Calculations with Stillinger-Weber, run in LAMMPS 22 Jul 2025, were used to find the biaxial strain in the (001) plane that brings the density of Zn4CdSe5 (I-4m2) to 5.32 g/cm³, allowing a deviation of 0.01 g/cm³. Calculations for this entry are available only at -2.4, -1.2, 0, +1.2 and +2.4 %.

Starting at 0 %, the calculation gives 5.39 g/cm³. The value so far is too high, and since stretching a crystal usually lowers its density, the next setting to try is +1.2 %, which gives 5.32 g/cm³. With this the result falls inside the tolerance, so no further runs are needed.